The aim is to find the biaxial strain in the (001) plane at which Zn2Si (antifluorite) has a strain normal to the plane of 2.276 %, to within 0.200 %. Runs are made with r2SCAN in GPAW. Only the following settings can be run: -2, -1, +1 and +2 %.

Starting at −1 %, the value comes out as 1.362 %. So far the result is too low. From physics we know that a crystal that is stretched in a plane usually gets thinner across it. Following that, the next run is at −2 %, which gives 2.373 %. This is within the tolerance, so the search stops here. Exactly 2.276 % would correspond to about −1.90 %, interpolated between the runs.